## Searching among crystals of space group Pmm2 for a chosen Debye temperature

In this example we have 12 crystals of space group Pmm2 and want to find one whose Debye temperature is 438.5 K, within 10.0 K. The Debye temperature is calculated for one candidate at a time, using MACE-MPA-0 in MACE 0.3.16. Earlier calculations have already provided the volume per atom for every candidate, as shown in the table below.

| candidate | volume per atom (Å³) |
|---|---|
| TiNbPb2O6 | 13.68 |
| Ga3InSb4 | 31.30 |
| MnCoCuPd | 13.24 |
| NiCu2Ir | 12.44 |
| AlAg6As | 17.73 |
| Cu3Ir | 12.73 |
| Ni2CuSn | 13.33 |
| Co3Rh | 11.92 |
| CoNi6Pd | 11.54 |
| KNb2BiO6 | 13.90 |
| Ga2In2SbAs2P | 27.29 |
| Cd4Te2SeS | 32.16 |

Earlier results for crystals of space group Pmm2 show that those with a larger volume per atom mostly have a lower Debye temperature, and we can use this to guide our choice. A first calculation for AlAg6As gives 191.8 K. To bring the value up toward the target, we pick a crystal with a smaller volume per atom, namely CoNi6Pd with 11.54 Å³. It yields 436.7 K. With this result we have found the crystal we were after, and no further calculations are needed. In total, the search for 438.5 K took two runs.